One candidate at a time, calculations with PBE in VASP determine the effective hole mass until one of 11 crystals of four elements gives 1.637 mₑ within 0.070 mₑ.

For each candidate, the minimum direct gap is already known from earlier calculations:

| candidate | structure | minimum direct gap (eV) |
|---|---|---|
| MgZn2CdSe4 | P-42m | 1.230 |
| SiGeSn2O8 | P2/m | 1.161 |
| Si2GeSn3S12 | P1 | 1.582 |
| BeCdHgTe3 | P3m1 | 0.365 |
| B4SbAsP2 | R3m | 1.640 |
| La2ScAlO6 | P-6m2 | 3.316 |
| Y2ScTaO7 | Cmmm | 3.215 |
| GaTlTeSe | Fmmm | 0.475 |
| ScGaIn2N4 | P3m1 | 0.834 |
| Al2SnPbO6 | Imm2 | 1.626 |
| AlGa2As2P | I-4m2 | 1.073 |

In earlier results for crystals of four elements, the effective hole mass is mostly larger when the minimum direct gap is larger. The candidates are chosen with this in mind. AlGa2As2P comes first and gives 0.157 mₑ. Too low. A candidate with a larger minimum direct gap follows, namely Y2ScTaO7 at 3.215 eV, and yields 1.605 mₑ. This crystal is the one the search looks for, so the search stops here.